# Selection by maximum zone-centre phonon frequency without LO shift among crystals that contain caesium

Among 8 crystals that contain caesium, one with a maximum zone-centre phonon frequency without LO shift of 1338 cm⁻¹, within 10 cm⁻¹, is sought. Candidates are calculated one at a time with PET-OMat-S in UPET. The table lists the volume per atom of each candidate, as obtained in earlier calculations.

| candidate | volume per atom (Å³) |
|---|---|
| Cs2SnPbI6 (P4/m) | 49.7 |
| CsAu2I3 (Cmcm) | 43.4 |
| Cs2Pb2Br3Cl3 (P-4m2) | 40.6 |
| CsB2C6 (Amm2) | 15.9 |
| CsLaTi2Se6 (P-6m2) | 25.4 |
| CsLu2AsC (P4mm) | 32.8 |
| CsAu (CsCl type) | 41.8 |
| Cs2NiBrCl5 (I4mm) | 32.2 |

Among crystals that contain caesium, those with a larger volume per atom have mostly had a lower maximum zone-centre phonon frequency without LO shift in earlier results, and the choice of candidates follows this.

The search starts with CsAu, whose maximum zone-centre phonon frequency without LO shift comes out as 48 cm⁻¹.

The result is too low, so CsB2C6 follows, with a smaller volume per atom of 15.9 Å³. It yields 1337 cm⁻¹.

This crystal meets the target 1338 cm⁻¹ within the tolerance and ends the search after two runs.